ZrHfTiRuN4 (P2/m): adjusting biaxial strain in the (001) plane to reach a chosen density

This search fixes the biaxial strain in the (001) plane for which ZrHfTiRuN4 (P2/m) reaches a density of 9.09 g/cm³, give or take 0.02 g/cm³. Calculations: PET-OMAD-S, UPET 0.3.1. The setup allows runs at 0, +1.5, +3 and +4.5 % and at no other settings.

At +1.5 % the calculation returns 9.28 g/cm³. So far the value is too high, and stretching a crystal usually lowers its density. This points to +3 % as the next setting. It gives 9.17 g/cm³. We fit a straight line to the last two runs, which hits the target near +4.1 %. The run at +4.5 %, closest to that, gives 9.09 g/cm³. That lies close enough to 9.09 g/cm³, and the search ends after three runs.

Below, every run from this note appears in the order of execution.

```
strain (%)  density (g/cm³)
1.5                    9.28
3                      9.17
4.5                    9.09
```